The aim of this search is to find the biaxial strain in the (001) plane at which the mean nearest-neighbour distance of AlGaO3 (C2/m) reaches 1.806 Å, within 0.001 Å. Each setting is checked by a calculation with PET-OMat-S in UPET 0.3.1. Calculations are limited to a fixed set of settings, namely -3, -2, -1 and 0 %.

A first calculation at 0 % yields 1.820 Å. The latest result is too high. The next setting is taken from the side indicated by the fact that stretching a crystal usually moves its atoms apart, so the search proceeds to −2 %, where the value is 1.810 Å. From the last two points, a linear estimate places the target at roughly −2.8 %. The run at −3 %, the closest setting on offer, returns 1.806 Å. This meets the target within the allowed tolerance, and the search ends with three runs in total.

All of these runs are collected in the following table, in the sequence in which they were carried out.

```
strain (%)  mean nearest-neighbour distance (Å)
0                                         1.820
−2                                        1.810
−3                                        1.806
```